Looking for a band gap of 6.3 eV within 0.2 eV among 14 crystals that contain sulfur, calculating one candidate at a time with PBE0@PBE in GPAW. The structures used here were relaxed with PBE first.

We already have the mean atomic mass for all candidates, listed here:

```
candidate	mean atomic mass (u)
LiAgS (half-Heusler)	49.0
Pb4SeS3 (Pm-3m)	125.5
In2S3 (R-3c)	65.2
Cd6TeSe2S3 (P31m)	88.0
CsReS4 (I4_1/amd)	74.6
Cs2Rb2Se3S3 (Cm)	77.0
Rb2GeS3 (C2/m)	56.6
WSO6 (R-3)	39.0
SnS2 (I-42d)	60.9
Na4SeSO8 (F222)	23.6
La2ZrS2N2 (P-6m2)	65.9
Pb5SeS4 (P-1)	124.3
Cs2Al2SO3 (R-3m)	50.0
BaSr7Zn4S12 (Pm)	58.2
```

For crystals that contain sulfur, past results show mean atomic mass and band gap mostly moving in opposite directions: a higher mean atomic mass, a smaller band gap. That steers the search. We started with Pb5SeS4. Its band gap comes out at 1.5 eV. Too low, so we chose Na4SeSO8, with a lower mean atomic mass of 23.6 u. It gives 6.3 eV. So this crystal is the one the search was after. Done after two runs.